For La (fcc), the density should reach 6.755 g/cm³, give or take 0.100 g/cm³. The setting varied is the share of La replaced by Y, and each run uses PBEsol in Quantum ESPRESSO. Runs are available only at the following settings: 0, 25, 50, 75 and 100 %.

A first run at 25 % yields 6.257 g/cm³. That is too low. One run does not show which way to go, so a second run follows at 0 %. It gives 6.750 g/cm³. This result is close enough to the target of 6.755 g/cm³, and the search stops after two runs.